In this example, the question is at which pressure the mean nearest-neighbour distance of FeNi3 (Cu3Au type) reaches 2.475 Å, within 0.001 Å. To answer it, we run calculations with r2SCAN in VASP. You cannot pick any value you like here. Runs are possible at 0, 2.5, 5 and 7.5 GPa, and at no other settings.

At 5 GPa, the first run comes out at 2.466 Å. So far the value is too low. Since pressure usually brings the atoms closer together, the next setting should lie on the side this points to, so we try 0 GPa. It gives 2.485 Å.

Next, we draw a straight line through the last two points. It meets the target near 2.6 GPa, so we run at 2.5 GPa, the closest setting, and get 2.475 Å. This result is close enough to the target of 2.475 Å, and the search stops here after three runs.